Which biaxial strain in the plane normal to [111] brings the volume per atom of GaP (zinc blende) to 20.51 Å³, within 0.04 Å³? Calculations with r2SCAN in the unnamed plane-wave code can answer this. No settings other than 0, +0.83, +1.25, +1.67, +2.08 and +2.5 % can be used for the runs.

At 0 %, the calculation gives 20.25 Å³. At this point the result is too low. It is known that stretching a crystal usually gives it more volume, so the search moves to +1.25 %. This gives 20.65 Å³. Drawing a straight line through the two most recent points puts the target near +0.81 %, so the next run is at +0.83 %, the closest setting available, and it yields 20.52 Å³. That is close enough to the target of 20.51 Å³, and the search concludes after three runs.